To identify a crystal with a minimum direct gap of 5.421 eV (tolerance 0.200 eV) among 10 crystals that contain aluminium, candidates were calculated sequentially with HSE03 in VASP 6.6.1. Geometry relaxation had been carried out with PBEsol and was not repeated here. Known values of the mean atomic mass for all candidates are given in the following table.

```
candidate,structure,mean atomic mass (u)
AlGaAsP,Pmm2,51
AlAs,wurtzite,51
ScAlGaN3,I4mm,31
ScAlO3,R32,24
Sc2AlGaO6,R3,28
AlGaInAs3,P3m1,73
GaAlP2,P-4m2,40
Al3In2Sb2As3,R3m,78
YAl2InN4,P3m1,39
AlN,wurtzite,20
```

The selection uses a trend from earlier results for crystals that contain aluminium: where the mean atomic mass is higher, the minimum direct gap is mostly smaller.

For AlAs, the first candidate, the calculated minimum direct gap is 2.338 eV.

Too low. Moving to a lower mean atomic mass, the next run is AlN (mean atomic mass 20 u), with a result of 5.292 eV.

The crystal therefore matches the target, and no further candidates are needed.